At which biaxial strain in the (0001) plane does the minimum direct gap of Ga4SeS3 (P3m1) reach 2.158 eV, to within 0.030 eV? Calculations with r2SCAN+D3(BJ) in GPAW 26.7.0 answer this. No setting other than -2.4, -1.6, -0.8 and 0 % can be run.

The first run, at 0 %, gives 1.966 eV. Since the first run sat at the edge of the available settings and its value was too low, the remaining settings all lie on one side. Of these, −1.6 % is tried next and gives 2.387 eV.

A straight line through the last two runs reaches the target at about −0.73 %. The nearest available setting, −0.8 %, gives 2.174 eV. That is within the tolerance, so the search ends here.